# Identifying a crystal with a specified surface energy among films with (11-20) faces

Among 12 films with (11-20) faces, we searched for one with a surface energy of 2.99 J/m² to within 0.10 J/m². Each candidate was calculated in turn with PET-MAD-S 1.6 as implemented in UPET. Earlier calculations provide the mean nearest-neighbour distance for every candidate. These values are given in the following table.

```
candidate          crystal structure    film  mean nearest-neighbour distance (Å)
GaBSbAs(11-20)                   R3m   3.8 Å                               2.1546
BaPtSb(11-20)                  P-6m2   9.2 Å                               2.8674
KYS2(11-20)                     R-3m   8.1 Å                               2.7635
Li4CuAuSb2(11-20)                R3m   9.0 Å                               2.6470
Cd3HgTe3Se(11-20)                R3m  11.3 Å                               2.7402
MgTe(11-20)                NiAs type   8.4 Å                               2.8703
Li4CdP2(11-20)                  R-3m   8.7 Å                               2.4290
Pb2TeSe(11-20)                  R-3m   6.8 Å                               2.9524
Ti4C3N(11-20)                   R-3m   4.6 Å                               2.0946
TaC(11-20)                   WC type   4.5 Å                               2.1145
NaInSe2(11-20)                  R-3m   7.9 Å                               2.6856
Ca2SbCl(11-20)                  P3m1  11.4 Å                               2.8371
```

The search is guided by a trend seen in earlier results for films with (11-20) faces. In these, a larger mean nearest-neighbour distance is mostly accompanied by a lower surface energy.

Pb2TeSe(11-20) was calculated first and gave a surface energy of 0.53 J/m².

With the result below the target, we turned to GaBSbAs(11-20), whose mean nearest-neighbour distance of 2.1546 Å is smaller. It yielded 0.67 J/m².

The value was too low. The next candidate, Ti4C3N(11-20), has a smaller mean nearest-neighbour distance of 2.0946 Å, and it gave 3.95 J/m².

The last two results define a straight line that reaches the target at a mean nearest-neighbour distance of about 2.1122 Å. The nearest remaining candidate, TaC(11-20) with 2.1145 Å, gave 2.97 J/m².

It is therefore the crystal that was looked for. The search required four runs.